### Search over biaxial strain in the (001) plane for a given density of ZrHf2NbN4 (P2/m)

Which biaxial strain in the (001) plane brings the density of ZrHf2NbN4 (P2/m) to 10.66 g/cm³, within 0.02 g/cm³? Calculations with SevenNet-0, done in SevenNet, settle this. The choice of setting is limited to -2.4, -1.2, 0, +1.2 and +2.4 %.

First run at 0 %. Result: 10.57 g/cm³. The value so far is too low. Since stretching a crystal usually lowers its density, the next setting is −1.2 %. It gives 10.66 g/cm³. This is within the tolerance. The search ends.